# Share of Be replaced by Mg and the refractive index of BeTe (zinc blende)

Calculations with PBEsol in the unnamed code were used to find at which share of Be replaced by Mg the refractive index of BeTe (zinc blende) came to 2.359, within 0.020. No runs were possible at settings other than 0, 25, 75 and 100 %.

A first run was made at 0 %, giving 2.745.

Starting from an extreme setting gave a value that was too high. With every remaining setting on one side, 25 % was tried next, and the result was 2.661.

The step had been in the right direction but too short. A run at 75 %, further along, gave 2.480.

The direction was right, but the target was not yet reached, so 100 % came next and gave 2.367.

This met the target within the tolerance. In all, four runs were made.